Share of Rb replaced by Na and the density of Rb (bcc)

For Rb (bcc), the share of Rb replaced by Na is sought at which the density equals 1.353 g/cm³, with a tolerance of 0.030 g/cm³. The values are obtained from calculations with MACE-MPA-0 in MACE. The set of permitted settings comprises 0, 33.3, 66.7, 83.3 and 100 % and nothing beyond these.

The starting point is 33.3 %, which gives 1.514 g/cm³. The result lies above the target. Since one run alone does not show which way to go, a further calculation follows at 0 %. It yields 1.605 g/cm³. The last two runs, joined by a straight line, indicate the target at roughly 92 %. The closest setting that can be used is 100 %, where the result is 1.042 g/cm³. The results at 33.3 % and 100 % fall on either side of the target, so the search continues at 83.3 %, which lies between them. The value obtained is 1.227 g/cm³. A linear estimate based on the last two results places the target near 72 %. The run is therefore made at 66.7 %, the closest available setting, and yields 1.374 g/cm³. This agrees with the target within the tolerance, so no further calculation is required.